## Matching a required shear modulus among crystals of space group Cmmm that contain oxygen

Which of 12 crystals of space group Cmmm that contain oxygen reaches a shear modulus of 61.4 GPa, within 4.0 GPa? Candidates are calculated one after another with PET-MAD-S 1.6 in UPET 0.3.1. Earlier calculations provide the following mean nearest-neighbour distances for the candidates.

```
candidate  mean nearest-neighbour distance (Å)
Sr4RuMoO8                               2.1105
HfTiW2O8                                1.9936
WGeO4                                   1.9048
MoTe2O9                                 1.9004
WSiO4                                   1.8081
WMo2O9                                  1.8960
SnSiO4                                  1.8346
W2MoS8O                                 2.2656
InSbS2O2                                2.1946
W2MoS6O3                                2.1168
VGaO4                                   1.8750
TiWO4                                   1.9612
```

Earlier results for crystals of space group Cmmm that contain oxygen show that those with a larger mean nearest-neighbour distance mostly have a lower shear modulus. This guides the choice of the next candidate.

Starting with WSiO4, the calculated shear modulus is 188.3 GPa. To bring the value down, W2MoS8O (mean nearest-neighbour distance 2.2656 Å, so larger) is tried: 52.5 GPa. A straight line through the last two results puts the target at a mean nearest-neighbour distance of about 2.2356 Å. Closest among those left is InSbS2O2 (2.1946 Å), which gives 40.5 GPa. The rule of thumb fails for InSbS2O2: its result is further from the target. Factors besides mean nearest-neighbour distance play a part. To raise the value, W2MoS6O3 (mean nearest-neighbour distance 2.1168 Å, so smaller) is tried: 63.2 GPa. The result lies within the tolerance, so the search stops at this crystal.